The question is which pressure gives KSbF6 (P4_2/mcm) a minimum direct gap of 4.498 eV, within a tolerance of 0.010 eV. Each step is a calculation with WC, carried out in SIESTA 5.4.2. Because runs can only be performed at 0, 2.5, 5 and 10 GPa, the question comes down to choosing among these settings.

To begin with, a run at 0 GPa gives 4.452 eV. Since the opening run was already at an extreme setting and fell short, the search could only move in one direction from there. It turned next to 5 GPa, which yields 4.540 eV. On a linear estimate, the target lies at about 2.6 GPa. The nearest setting that can be used is 2.5 GPa, and it gives 4.495 eV. That is within the tolerance, so the search ends there, after three runs.